### How to find the thickness of a film with (110) faces that gives SrS (rock salt) a wanted ionisation energy

Using PBE in GPAW 26.7.0, we calculate the ionisation energy of SrS (rock salt) at several settings of the thickness of a film with (110) faces, looking for the one that gives 4.147 eV within 0.002 eV. Runs are available at 4.2, 8.5, 12.7 and 16.9 Å and at no other settings.

A first calculation at 4.2 Å yields 4.636 eV.

The value from the first run, made at the end of the range, is too high. The remaining settings all lie on one side, so 8.5 Å comes next. It yields 4.212 eV.

We moved in the right direction, just not far enough. At 12.7 Å we get 4.146 eV.

This lies within the tolerance, so we are done.